Setting the density of LaRu2P2 (I4/mmm) by varying the biaxial strain in the (110) plane

We search for the biaxial strain in the (110) plane that sets the density of LaRu2P2 (I4/mmm) to 7.617 g/cm³ within 0.030 g/cm³. Each run uses r2SCAN in VASP 6.6.1. Calculations are available only at -2.4, -1.2, 0, +1.2 and +2.4 %.

We begin with 0 %, which gives 7.536 g/cm³.

The current result is too low. It is known that stretching a crystal usually lowers its density. This points to -1.2 %, which yields 7.684 g/cm³. The target of 7.617 g/cm³ lies between the results for -1.2 % and 0 %. These are neighbouring settings. Neither result lies within the tolerance. The closest is -1.2 %, with 7.684 g/cm³. Linear interpolation reaches the target at about -0.7 %.